Required thickness of a film with (110) faces for a given electron affinity of ZnS (zinc blende)

For ZnS (zinc blende) I looked for the thickness of a film with (110) faces that gives an electron affinity of 3.618 eV, accepting a deviation of up to 0.020 eV. The calculations were done with PBE in GPAW. For this check, calculations are possible at 3.8, 5.8, 7.7 and 9.6 Å only, and I cannot add intermediate settings.

A first calculation at 9.6 Å yields 3.733 eV. The first run was at the end of the setting range, and its value was too high. With only one direction left, I moved to 7.7 Å, which gave 3.689 eV.

That step went the right way but not far enough, so I moved on to 5.8 Å. It gives 3.622 eV. This value is acceptable, and I stopped the search.